### Matching a wanted density within crystals that contain nitrogen

We are looking among 14 crystals that contain nitrogen for one with a density of 10.3 g/cm³, give or take 0.3 g/cm³. Each candidate is calculated separately with PET-OMat-S in UPET. Listed below is the known mean atomic mass for each of the candidates.

| candidate | structure | mean atomic mass (u) |
|---|---|---|
| Sm3InN | Pm-3m | 115.98 |
| NaPN2 | I-42d | 20.49 |
| CaHfN2 | P4/nmm | 61.65 |
| Cu2Hg2N | P4/mmm | 108.46 |
| Lu2PN | P4/mmm | 98.73 |
| Y2ScAlN4 | R-3m | 38.22 |
| Sc3GaIn4N8 | P3m1 | 48.50 |
| InAlN2 | R-3m | 42.45 |
| Hf3TaN4 | R-3m | 96.56 |
| MoN | WC type | 54.98 |
| Al6PN5 | P3m1 | 21.91 |
| Ta3NbC2N2 | P3m1 | 85.97 |
| Sc3AlN4 | I4/mmm | 27.23 |
| GaSbAsN | Pm | 70.10 |

In earlier results for crystals that contain nitrogen, the density was mostly higher where the mean atomic mass was higher. This tells us which candidate to try next.

1. The first candidate is Sc3GaIn4N8, and its density comes out as 5.4 g/cm³.
2. Since that is too low, we choose Lu2PN, with a higher mean atomic mass of 98.73 u, and obtain 9.3 g/cm³.
3. Drawing a line through the last two points, the target sits near a mean atomic mass of 111.61 u. Cu2Hg2N comes closest with 108.46 u and gives 10.2 g/cm³.

With 10.2 g/cm³, Cu2Hg2N is within range of 10.3 g/cm³. That took three runs.